This section locates the biaxial strain in the (001) plane at which the calculated mean nearest-neighbour distance of Sn (diamond) equals 2.8119 Å, within 0.0010 Å. All runs use PET-OMAD-S in UPET 0.3.1. Calculations are available only at -3, -2, -1 and 0 %.

The first run, at -3 %, gives 2.8054 Å. The value obtained so far is too low. It is known that stretching a crystal usually moves its atoms apart, so the search moves to -2 % and obtains 2.8117 Å. This lies within the tolerance, and the search ends after two runs.